## Picking out one of the chlorine-doped crystals by its substitution energy

Among 9 chlorine-doped crystals, I'm looking for one whose substitution energy comes to 1.44 eV, within 0.09 eV. Method: PET-OMAD-S in UPET, one candidate per run.

For each candidate, the distance to the site's neighbours from earlier calculations is as follows.

```
candidate  crystal structure                                                                defect  mean distance to neighbours (Å)
ZrHfAl4C5                R3m                                            Cl-doped, cell of 33 atoms                             2.68
ZnS              zinc blende                                            Cl-doped, cell of 32 atoms                             2.54
Pb2SeS                P4/mmm  Cl-doped, +0.75% biaxial strain in the (001) plane, cell of 32 atoms                             3.10
TiS                  WC type                                            Cl-doped, cell of 54 atoms                             2.47
V5S4                    I4/m                                            Cl-doped, cell of 27 atoms                             2.42
HfSeS                      –                                     Cl-doped, sheet, cell of 27 atoms                             2.66
CdS              zinc blende                                            Cl-doped, cell of 32 atoms                             2.75
Sc2SeO2               I4/mmm                                            Cl-doped, cell of 25 atoms                             3.31
KMo3Se3               P6_3/m                                            Cl-doped, cell of 28 atoms                             2.60
```

The choice leans on earlier results for chlorine-doped crystals, where a larger distance to the site's neighbours has mostly meant a lower substitution energy.

Cl-doped ZrHfAl4C5 goes first and comes out at −0.83 eV. The result is below the target, so the next candidate should have a smaller distance to the site's neighbours. Cl-doped V5S4 has 2.42 Å and comes out at 1.62 eV. A straight line through the last two results puts the target at a distance to the site's neighbours of about 2.44 Å. Among the remaining candidates, Cl-doped TiS comes nearest, at 2.47 Å. It gives 1.42 eV. This crystal fits the target of 1.44 eV. The search ends here.